At which share of O replaced by F does Ba2MnFeO6 (P4/mmm) have a density of states near the Fermi level of 0.291 states/eV per atom? We accept a deviation of 0.004 states/eV per atom. The calculations use PBE in SIESTA. Structure relaxation was a separate step. It used another method, PBEsol. You can run the calculation at 0, 4.17, 8.33 and 16.67 %, but at no other setting.

First we calculate at 0 %. This gives 0.327 states/eV per atom. The result of the first run, at an end setting, is too high. This leaves settings on one side only. So 8.33 % is the next choice. It gives 0.276 states/eV per atom. We draw a straight line through the last two results. It meets the target at about 5.9 %. We run at 4.17 %, the closest setting we have, and get 0.293 states/eV per atom. That meets the target of 0.291 states/eV per atom. No more runs are needed.

Here are all the runs, listed in the order in which they were done.

| share replaced (%) | DOS within 0.4 eV of the Fermi level (states/eV per atom) |
|---|---|
| 0 | 0.327 |
| 8.33 | 0.276 |
| 4.17 | 0.293 |